### How to tune the band gap of SnSe (single layer) through the share of Sn replaced by Pb

At which share of Sn replaced by Pb does the band gap of SnSe (single layer) reach 0.93 eV? We allow a tolerance of 0.02 eV and find the answer with PBEsol calculations in the unnamed code. It helps to know from the start that runs are possible only at 0, 25, 50, 75 and 100 % and at no setting in between.

The search starts at 25 %, where the result is 0.82 eV. This is too low. From one run alone we cannot tell which way to move, so a second run is made at 0 %. It gives 0.71 eV. A straight line through the last two runs reaches the target at about 50 %. The nearest setting available is 50 %, and it gives 0.85 eV. If we draw a straight line through the last two results, it meets the target at roughly 79 %. We take the closest available setting, 75 %, and get 0.92 eV. We have reached 0.93 eV within the tolerance, and the search ends here.